The runs below search 9 point defects in crystals that contain oxygen for one with a maximum gap near the Fermi level of 0.988 eV, within 0.050 eV. Candidates are taken in turn, and each is calculated with SOGGA in VASP.

The table below shows the change in volume per atom of every candidate, as known from earlier calculations.

```
candidate,crystal structure,defect,change in volume (%)
CuScO2,P6_3/mmc,"Y-doped, cell of 32 atoms",2.4
MgO2,Pa-3,"B-doped, cell of 48 atoms",1.7
Bi2SeO2,I4/mmm,"Au-doped, cell of 25 atoms",4.7
TiO2,P4_2/mnm,"Pt-doped, cell of 24 atoms",0.8
Ba2SnO4,I4/mmm,"Bi-doped, cell of 35 atoms",2.5
HfSiO4,I4_1/amd,"Ru-doped, cell of 48 atoms",-0.4
GeO2,P4_2/mnm,"Pb-doped, cell of 24 atoms",6.0
ZrO2,P2_1/c,"Ni-doped, cell of 24 atoms",-2.0
SrTiO3,I4/mcm,"Ge-doped, cell of 40 atoms",-0.8
```

Since earlier results for point defects in crystals that contain oxygen show that those with a larger change in volume per atom mostly have a smaller maximum gap near the Fermi level, the change in volume per atom served as a guide in choosing the next candidate. The search starts with B-doped MgO2, whose maximum gap near the Fermi level comes out at 2.113 eV. To bring the value down, the search turns to Pb-doped GeO2, which has a larger change in volume per atom of 6.0 %. Its result is 0.955 eV. This crystal is therefore the one the search was looking for, found after two runs.